The task is to find the pressure at which the mean nearest-neighbour distance of K2NbSbO6 (P4/mmm) reaches 2.116 Å, within 0.003 Å. Each run is a PBEsol calculation in VASP 6.6.1. Runs are available only at the following settings: 0, 5, 10, 15 and 20 GPa.

A first calculation at 20 GPa gives 2.088 Å. It is known that pressure usually brings the atoms closer together. As the value so far is too low, 15 GPa is the appropriate next setting. It yields 2.102 Å. The linear estimate from the last two runs is about 10.0 GPa. The run at 10 GPa, the closest available setting, gives 2.117 Å. This is within the tolerance of the target, and the search ends after three runs.

All runs from the steps above are collected in the following table in chronological order.

| pressure (GPa) | mean nearest-neighbour distance (Å) |
|---|---|
| 20 | 2.088 |
| 15 | 2.102 |
| 10 | 2.117 |